Screening crystals with the rock-salt structure for a target Debye temperature

The goal is to find, among 13 crystals with the rock-salt structure, a crystal with a Debye temperature of 881.29 K. A deviation of 30.00 K is accepted. The Debye temperature of each candidate is computed separately with optB86b-vdW in VASP.

Earlier calculations give the volume per atom for every candidate. The following table lists them.

```
candidate,volume per atom (Å³)
YAs,24.3
InN,12.8
TaC,11.1
YSb,29.2
ScN,11.3
AlN,8.3
YP,22.4
VC,8.9
YBi,31.0
ZrGe,20.4
YN,14.5
SnSb,29.1
NbGe,18.2
```

For crystals with the rock-salt structure, earlier results link the volume per atom and the Debye temperature. Where the volume per atom is larger, the Debye temperature is mostly lower. This guides the selection. Candidate one is YN. Its calculated Debye temperature is 625.46 K. This is too low. A crystal with a smaller volume per atom is next: AlN, with 8.3 Å³. It gives 1193.37 K. From a linear estimate through the last two points, the target lies at a volume per atom of about 11.7 Å³. ScN, at 11.3 Å³, comes closest and returns 901.57 K. This crystal meets the requirement. The search ends after three runs.